Among 11 crystals with the zinc-blende structure, one with a minimum direct gap of 2.4 eV ± 0.1 eV is to be found. HSE06@PBE calculations in GPAW 26.7.0 are made for one candidate at a time. All structures had been relaxed beforehand, with PBE.

Already available for all candidates is the mean atomic mass, as listed below.

| candidate | mean atomic mass (u) |
|---|---|
| AgI | 117.4 |
| GeC | 42.3 |
| BSb | 66.3 |
| ZnO | 40.7 |
| MgO | 20.2 |
| ZnS | 48.7 |
| SiC | 20.0 |
| GaN | 41.9 |
| TlCl | 119.9 |
| MgS | 28.2 |
| RuSi | 64.6 |

The candidates were chosen with the help of a trend seen in earlier results for crystals with the zinc-blende structure: where the mean atomic mass is higher, the minimum direct gap is mostly smaller. For GaN, the first candidate, a minimum direct gap of 2.7 eV is calculated. With the result above the target, GeC is calculated next, as its mean atomic mass of 42.3 u is higher. This yields 4.3 eV. With GeC, the result moved away from the target instead of toward it. The mean atomic mass is evidently not all that counts, and further candidates are tried. Since the value is too high, a higher mean atomic mass is looked for. BSb (66.3 u) is chosen and gives 3.3 eV. The result is above the target. AgI, whose mean atomic mass is higher (117.4 u), is calculated next, and 2.4 eV is obtained. This crystal is therefore the one that was sought, and the search ends after four runs.